This search uses r2SCAN+D4 in the unnamed plane-wave code to calculate the minimum direct gap of 11 crystals that contain sulfur, one at a time, until one comes to 0.36 eV within 0.06 eV. The geometries come from an earlier relaxation with PBE+D3(BJ). The table below gives the known mean atomic mass of each candidate.

| candidate | structure | mean atomic mass (u) |
|---|---|---|
| BiSb3Te3S3 | R3m | 105.3 |
| CdS5 | Pmn2_1 | 45.5 |
| Bi4Te3S3 | C2/m | 131.5 |
| Al6Se5S | Cm | 49.1 |
| Sb4Te2SeS3 | Pm | 91.7 |
| GaInSeS | P-6m2 | 73.9 |
| Ga6Se5S | Cm | 70.4 |
| Sb2S3 | C2/m | 67.9 |
| AsPS3 | P2_1/c | 40.4 |
| In6Se5S | Cm | 93.0 |
| Al8Se7S | Cm | 50.0 |

The choice is guided by a trend seen earlier for crystals that contain sulfur: those with a higher mean atomic mass tend to have a smaller minimum direct gap.

The search opens with BiSb3Te3S3, and the result is 0.47 eV.

That is too high, so a crystal with a higher mean atomic mass is next: Bi4Te3S3, whose mean atomic mass is 131.5 u. It gives 0.41 eV.

That matches 0.36 eV closely enough, so this crystal is the one.